## Finding a crystal with a target longitudinal speed of sound among crystals of three elements

Among 10 crystals of three elements, which has a longitudinal speed of sound of 6.9 km/s, within 0.2 km/s? To find out, we calculated the longitudinal speed of sound of one candidate at a time with r2SCAN+D4 in the unnamed code. Below, the candidates are listed together with their volume per atom from earlier calculations.

| candidate | volume per atom (Å³) |
|---|---|
| Rb4Br3Cl (Im-3m) | 33.6 |
| CaMg2As2 (P-3m1) | 23.1 |
| InCuO2 (P6_3/mmc) | 13.6 |
| CsS2O6 (R-3m) | 11.0 |
| Cu3AgBr4 (P-43m) | 24.0 |
| GaAlAs2 (R3m) | 22.6 |
| GaInAs2 (P-4m2) | 25.2 |
| GaAlSb2 (Pmn2_1) | 28.8 |
| Ga3InAs4 (P-43m) | 23.8 |
| Al4AsP3 (Amm2) | 20.9 |

The choice is guided by earlier results for crystals of three elements: those with a larger volume per atom mostly have a lower longitudinal speed of sound.

We started with Ga3InAs4, which gives 4.8 km/s. The value lies below the target. A crystal with a smaller volume per atom is therefore next: InCuO2, whose volume per atom is 13.6 Å³. It gives 5.5 km/s. This is below the target, so we turned to CsS2O6, whose volume per atom of 11.0 Å³ is smaller. Its result is 7.5 km/s. We ended the search at this point. Both the values obtained so far and the rule used to pick candidates indicate that the wanted crystal should have a volume per atom between 11.0 Å³ and 13.6 Å³. No candidate left untried lies in this window. The nearest value came from CsS2O6 (7.5 km/s).